## Searching crystals that contain lithium for a chosen formation energy

We had 11 crystals that contain lithium and wanted one with a formation energy of −2.8529 eV/atom, give or take 0.1000 eV/atom. Each candidate took its own PBEsol calculation in VASP 6.6.1, one after the other.

From earlier calculations we already had the mean nearest-neighbour distance of each candidate, listed below.

| candidate | mean nearest-neighbour distance (Å) |
|---|---|
| NaLi2F3 (P2_1/m) | 2.02 |
| LiAuIr2O6 (R3) | 1.98 |
| Cs2LiGaI6 (P4/mmm) | 3.03 |
| LiGa2Cd (P2/m) | 2.75 |
| Li5MoP2N (P4/mmm) | 2.16 |
| Li2HfVO4 (P4/mmm) | 2.03 |
| Li2AlRh (F-43m) | 2.57 |
| Li2Nb3TeS6 (Amm2) | 2.47 |
| LiW2O6 (Fm-3m) | 2.00 |
| LiZr2AlO6 (Pmm2) | 1.97 |
| LiGa2AgTe4 (I-4) | 2.65 |

Earlier results for crystals that contain lithium showed that those with a larger mean nearest-neighbour distance mostly had a higher formation energy. We used that to guide the choice.

We started with Li2HfVO4, which gave −2.5587 eV/atom.

The value was too high. Next came LiZr2AlO6, a crystal with a smaller mean nearest-neighbour distance (1.97 Å), and it gave −2.8897 eV/atom.

So this crystal was the one, and the search ended.